This search finds the biaxial strain in the (010) plane that gives LaSc3O6 (Imm2) a strain normal to the plane of −0.893 %, within 0.090 %. Each run is a PBEsol calculation in VASP 6.6.1. No setting other than -1, -0.5, +0.5 and +1 % can be run.

Starting at +0.5 %, the value is −0.450 %.

So far the result is too high. Because a crystal that is stretched in a plane usually gets thinner across it, the search moves to +1 %. The result there is −0.884 %. The result lies close enough to −0.893 %, within the tolerance, and the search is complete.